### Finding the biaxial strain in the (001) plane at which LaNbO4 (I4_1/a) reaches a target minimum direct gap

At which biaxial strain in the (001) plane does the minimum direct gap of LaNbO4 (I4_1/a) reach 4.68 eV, within 0.01 eV? Calculations with r2SCAN in the unnamed plane-wave code answer this. Runs can only be done at 0, +0.5, +1 and +1.5 %. Nothing in between is available.

The first run, at 0 %, gives 4.76 eV.

With the first run at an extreme setting giving too high a value, there was only one way to go, and +0.5 % was run next, giving 4.73 eV.

Joining the last two results by a straight line gives about +1.33 % for the target. At +1.5 %, the nearest setting, the result is 4.68 eV.

That is close enough to the target of 4.68 eV, so the search stops here after three runs.